### Solution sheet: Debye temperature of crystals that contain tin

Goal: a Debye temperature of 199.8 K, within 10.0 K. Candidates: 14 crystals that contain tin. Method: PET-OMat-S in UPET, one candidate per run.

The mean nearest-neighbour distance of every candidate is known from earlier calculations. Here they are.

| candidate | structure | mean nearest-neighbour distance (Å) |
|---|---|---|
| NiCuSn | I4/mmm | 2.5620 |
| SnP | rock salt | 2.7988 |
| Ag2PdSn | P3m1 | 2.8031 |
| MnNi6Sn | Fm-3m | 2.5793 |
| TiMnCo4Sn2 | P4/mmm | 2.6175 |
| Fe5SnN6 | C2/m | 2.0101 |
| Ca2SnPI3 | P4/mmm | 3.0940 |
| Si4GeSn2C5 | Pm | 1.9725 |
| Sn6Te3Se2S | C2/m | 3.0319 |
| HgSnSe2 | R-3m | 2.9614 |
| NiAuSn2 | P3m1 | 2.6353 |
| HfMn6Ge2Sn4 | P6/mmm | 2.6213 |
| GeSn4PbTe6 | C2/m | 3.1285 |
| PtSn3Se4S4 | C2/m | 2.5386 |

Earlier results for crystals that contain tin show that a larger mean nearest-neighbour distance mostly goes with a lower Debye temperature. We use this to choose.

We begin with HfMn6Ge2Sn4 and get 374.5 K. That is too high. So a crystal with a larger mean nearest-neighbour distance is next: Sn6Te3Se2S, with 3.0319 Å. It gives 195.7 K. This crystal fits. The search stops here.